**Density of MoGe2 (Pnma) as a function of strain along [100] under uniaxial stress**

We seek the strain along [100] under uniaxial stress that brings the density of MoGe2 (Pnma) to 8.53 g/cm³, within 0.01 g/cm³, using PBEsol calculations in GPAW. Restriction: the setting is limited to 0, +1.2, +2.4 and +3.6 %.

Run 1 (0 %): 8.63 g/cm³. The value so far is too high. Since stretching a crystal usually lowers its density, the next setting is +2.4 %, on the side this indicates. It gives 8.52 g/cm³.

That meets the target: +2.4 %, with 8.52 g/cm³, after two runs. For exactly 8.53 g/cm³, interpolation between runs points to about +2.18 %.